Using PBE+U in VASP 6.6.1, we calculate the maximum atomic spin moment of 12 crystals of space group Pnma one by one until we find a maximum atomic spin moment of 3.02 μB within 0.30 μB. The volume per atom of every candidate is already known from previous calculations. The values are collected here:

| candidate | volume per atom (Å³) |
|---|---|
| NaTiCoO4 | 10.53 |
| BaVTlO4 | 18.19 |
| MgNiSiO4 | 10.51 |
| CoPO4 | 11.66 |
| BaGdGe | 32.36 |
| GdPd2Ge | 18.94 |
| EuRhAs2 | 21.84 |
| LiFeAsO4 | 11.70 |
| MgFeGeO4 | 11.68 |
| RbFeAg2O3 | 16.27 |
| EuLuWC2 | 17.79 |
| EuInAu | 26.46 |

Among crystals of space group Pnma, a larger volume per atom has so far mostly gone with a larger maximum atomic spin moment. This guides the choice of the next candidate.

The first calculation, for EuRhAs2, gives 6.72 μB.

That is too high, so the next candidate has a smaller volume per atom: LiFeAsO4, with 11.70 Å³. It gives 3.75 μB.

The value exceeds the target. Next is NaTiCoO4, with a smaller volume per atom, namely 10.53 Å³. The calculation gives 0.00 μB.

As the value falls short of the target, the next candidate is chosen with a larger volume per atom. This is MgFeGeO4 (11.68 Å³), which yields 3.75 μB.

The value exceeds the target, so CoPO4, with a smaller volume per atom of 11.66 Å³, comes next and gives 3.10 μB.

That makes it the crystal we set out to find.